The question is which of 9 crystals that contain bromine has an elastic constant C11 of 41 GPa, to within 3 GPa. The elastic constant C11 is calculated for one candidate at a time with PET-OMat-S+D3(BJ) in UPET.

From earlier work, the mean nearest-neighbour distance of each candidate is as follows.

```
candidate,structure,mean nearest-neighbour distance (Å)
Cd2AsBr,R3m,2.65
CsNaPb2Br6,P4/mmm,3.22
SnBr4,P-43m,2.47
Cs2ZnPbBr6,I4/m,2.88
Cs4ZrHfBr12,R-3m,2.90
MgSn2I3Br3,P-31m,2.86
ZnCdBrN,R3m,2.38
Zn4P2IBr,P3m1,2.39
Zn2PBr,P3m1,2.37
```

Among crystals that contain bromine, a larger mean nearest-neighbour distance has mostly gone with a lower elastic constant C11 in earlier results. The search uses this as a guide.

A first run on Zn4P2IBr returns an elastic constant C11 of 91 GPa.

Above target, hence a candidate with a larger mean nearest-neighbour distance: Cd2AsBr, with 2.65 Å, giving 64 GPa.

The last two results, joined by a straight line, point to a mean nearest-neighbour distance of about 2.87 Å. Running Cs2ZnPbBr6 (2.88 Å), the nearest remaining, gives 33 GPa.

A straight line through the last two results puts the target at a mean nearest-neighbour distance of about 2.82 Å. Of those left, MgSn2I3Br3 (2.86 Å) is nearest, and it gives 41 GPa.

This crystal meets the target of 41 GPa, so no further candidates need checking.